Which of 13 films that contain niobium has a density of states near the Fermi level of 1.407 states/eV per atom, within 0.040 states/eV per atom? The density of states near the Fermi level is calculated with PBEsol in GPAW, one candidate at a time. From earlier calculations, the mean nearest-neighbour distance is available for every candidate. These values are tabulated below.

```
candidate        crystal structure                     film  mean nearest-neighbour distance (Å)
TaNb(010)                     Cmmm                   11.6 Å                                2.775
TaNb2CN2(110)                 I4mm                    4.4 Å                                2.139
Nb2GeS(010)                   Imm2                    5.2 Å                                2.502
Ta5NbC6(100)                  C2/m                   14.2 Å                                2.176
Ta2Nb4C3(10-10)                  –   8 Å, Ta at the surface                                2.135
Ta2NbSi6(001)                 C222                   13.1 Å                                2.576
NbMn(010)                        –  11 Å, Mn at the surface                                2.535
TaNb2Al9(001)                 Immm                   11.5 Å                                2.692
TiNbGe2(100)                  Cmmm                    3.6 Å                                2.586
Ta2NbN3(10-10)               P-62m                    9.0 Å                                2.029
NbMnP(010)                    Pnma                    5.4 Å                                2.376
Ti3Nb2(0001)                     –  12 Å, Nb at the surface                                2.871
NbReGe4(100)                  C2/m                    4.1 Å                                2.643
```

In earlier results for films that contain niobium, the density of states near the Fermi level is mostly higher where the mean nearest-neighbour distance is larger. This was taken as a guide for the search among films that contain niobium. The search begins with Ta2Nb4C3(10-10), which gives 0.940 states/eV per atom. This is too low, so a crystal with a larger mean nearest-neighbour distance is taken next: NbMnP(010), with 2.376 Å. It gives 0.978 states/eV per atom. To raise the value, TaNb2Al9(001) is calculated (mean nearest-neighbour distance 2.692 Å, larger): 0.428 states/eV per atom. TaNb2Al9(001) does not follow the rule of thumb: its result moved away from the target. Factors besides the mean nearest-neighbour distance matter. Search continued. Since the result is too low, Ti3Nb2(0001) follows, its mean nearest-neighbour distance being larger at 2.871 Å. It gives 1.755 states/eV per atom. By the linear estimate, the mean nearest-neighbour distance should be about 2.824 Å. Nearest among the remaining crystals: TaNb(010), 2.775 Å, giving 1.375 states/eV per atom. This result meets the target of 1.407 states/eV per atom, so the crystal sought has been found, after five runs.